### Biaxial strain in the (001) plane and the minimum direct gap of SiGeO4 (I4_1md): locating a target value

Exercise: at which biaxial strain in the (001) plane does the minimum direct gap of SiGeO4 (I4_1md) reach 3.113 eV, within 0.030 eV? We answer this with calculations using BEEF-vdW in VASP 6.6.1. Calculations are available only at -3, -1.5, 0, +1.5 and +3 %.

The first run is at 0 %. It gives 2.759 eV. This is too low. One run does not show which way to go. So a second run is made at +3 %. It gives 2.528 eV. By a linear estimate, the target is reached at about -4.6 %. We take -3 %, the nearest setting. The run gives 3.121 eV. This value is close enough to the target of 3.113 eV. The search stops here.